Problem: at which pressure does the refractive index at 589 nm of Kr (fcc) reach 1.762, within 0.010? We answer this with HSE06+BSE calculations in VASP. Structural relaxation was not part of these runs: it had been done before with HSE06+D3. Calculations are available only at the following settings: 0, 2, 4, 6 and 8 GPa.

Starting at 0 GPa, the calculation yields 1.479.

Here the first result is too low, and it came from an extreme setting. That leaves settings on one side only. Taking 4 GPa next, we obtain 1.687.

From a linear estimate based on the last two results, the target lies near 5.4 GPa. At 6 GPa, the closest setting, the result is 1.729.

Drawing a straight line through the last two points gives an estimate of about 7.6 GPa. We run the nearest setting, 8 GPa, and get 1.761.

We have reached the target of 1.762 within the tolerance, so we stop.